A crystal with the target shear modulus among crystals that contain strontium

I looked for a crystal among 16 crystals that contain strontium whose shear modulus is 15.9 GPa, allowing 3.0 GPa either way, using SevenNet-l3i5 in SevenNet on one candidate at a time.

From earlier calculations I already have the formation energy for every candidate, listed below.

| candidate | structure | formation energy (eV/atom) |
|---|---|---|
| Sr2Ti2O5 | P4/mmm | -2.9056 |
| Sr4Al3GaGe4 | P-6m2 | -0.4909 |
| SrCaIr2O6 | Amm2 | -1.6487 |
| SrMg2N2 | P4mm | -0.6223 |
| Sr2SiGeO6 | P4/mmm | -2.4398 |
| SrZnPt | Ima2 | -0.5917 |
| SrHfO2F2 | R3m | -3.5569 |
| SrCa3O4 | R-3m | -2.8816 |
| SrCa2Sb2 | P-3m1 | -1.0121 |
| Sr4ZrO6 | R-3c | -2.8977 |
| Sr2RuSnO6 | C2/m | -1.9554 |
| SrHf2PbO6 | Fm-3m | -2.9567 |
| Sr4Li4AlSn3 | P3m1 | -0.4316 |
| SrZrSnPbO6 | Pm | -2.3002 |
| SrNb2C2 | P2/m | 0.1181 |
| Sr2TaRuO6 | P4/mmm | -2.4326 |

For crystals that contain strontium, earlier results suggest that the shear modulus is mostly lower when the formation energy is higher. I pick the next candidate with this in mind. I start with Sr2TaRuO6, which gives 69.7 GPa. Too high, so I move to a higher formation energy and pick Sr4Li4AlSn3 (-0.4316 eV/atom). The result is 14.0 GPa. I stopped here, since this crystal fits the target of 15.9 GPa.